## Selecting from films with (111) faces by surface energy

Among 12 films with (111) faces, one with a surface energy of 2.078 J/m² (tolerance 0.080 J/m²) is sought. Each candidate is calculated separately, PBE in GPAW.

The table lists the mean nearest-neighbour distance of each candidate, taken from earlier calculations.

<table>
<tr><th>candidate</th><th>crystal structure</th><th>film</th><th>mean nearest-neighbour distance (Å)</th></tr>
<tr><td>Mg2Ge(111)</td><td>antifluorite</td><td>14.8 Å</td><td>2.750</td></tr>
<tr><td>LiZn(111)</td><td>Fd-3m</td><td>3.6 Å</td><td>2.571</td></tr>
<tr><td>Ti(111)</td><td>fcc</td><td>4.7 Å</td><td>2.671</td></tr>
<tr><td>Be2B(111)</td><td>antifluorite</td><td>15.8 Å</td><td>1.955</td></tr>
<tr><td>Al(111)</td><td>fcc</td><td>7.0 Å</td><td>2.853</td></tr>
<tr><td>Cs2TeCl6(111)</td><td>Fm-3m</td><td>18.7 Å</td><td>2.830</td></tr>
<tr><td>Fe(111)</td><td>bcc</td><td>5.7 Å</td><td>2.404</td></tr>
<tr><td>Co(111)</td><td>fcc</td><td>10.1 Å</td><td>2.456</td></tr>
<tr><td>In2Pt(111)</td><td>antifluorite</td><td>18.7 Å</td><td>2.792</td></tr>
<tr><td>VPt3(111)</td><td>Cu3Au type</td><td>4.5 Å</td><td>2.549</td></tr>
<tr><td>K2Te(111)</td><td>antifluorite</td><td>9.5 Å</td><td>3.539</td></tr>
<tr><td>Mg2Sn(111)</td><td>antifluorite</td><td>7.9 Å</td><td>2.883</td></tr>
</table>

Earlier results for films with (111) faces show that those with a larger mean nearest-neighbour distance mostly have a lower surface energy. This guides the choice of the next candidate.

Starting with Fe(111): 2.774 J/m². To bring the value down, Ti(111) is chosen for its larger mean nearest-neighbour distance (2.671 Å). Result: 1.779 J/m². Drawing a straight line through the last two results gives about 2.591 Å for the mean nearest-neighbour distance. Of those left, LiZn(111) (2.571 Å) is nearest: 0.554 J/m². LiZn(111) does not follow the trend in mean nearest-neighbour distance and moves away from the target. Proceeding with the remaining candidates. To bring the value up, Co(111) is chosen for its smaller mean nearest-neighbour distance (2.456 Å). Result: 2.119 J/m². This crystal is the one that was looked for, and the search ends.